# Finding the biaxial strain in the (001) plane that gives TiO2 (I4_1/amd) a chosen in-plane stress

For TiO2 (I4_1/amd), what biaxial strain in the (001) plane gives an in-plane stress of 7.97 GPa within 0.90 GPa? Calculations with rigid-ion Morse, done in LAMMPS 22 Jul 2025, will tell us. The available settings are -3, -1.5, +1.5 and +3 %. Any answer therefore has to be one of these values.

At +1.5 %, the starting point, the calculation yields 4.44 GPa. The result so far is too low. Since more stretching needs more tensile stress, the next setting should lie on the side that corrects this, so we ran +3 %, which gave 8.45 GPa. This result meets the target within the tolerance, so we stopped the search at this point. To reach 7.97 GPa exactly, one would need about +2.82 %, as interpolation between the runs shows.